Cr (bcc): pressure required for a target Fermi velocity

For Cr (bcc), the aim is a Fermi velocity of 5.603 ×10⁵ m/s, within 0.009 ×10⁵ m/s, by adjusting the pressure. Each run is calculated with PBEsol in VASP. No settings other than 0, 3, 6 and 9 GPa were accessible to the calculations.

The first run, at 0 GPa, gives 5.417 ×10⁵ m/s.

The value from the first run, made at an extreme setting, lies below the target. With the search thus confined to one side, 6 GPa follows and gives 5.540 ×10⁵ m/s.

A straight line through the last two runs reaches the target at about 9.1 GPa. The nearest available setting, 9 GPa, gives 5.599 ×10⁵ m/s.

With this value inside the tolerance, no further runs are needed.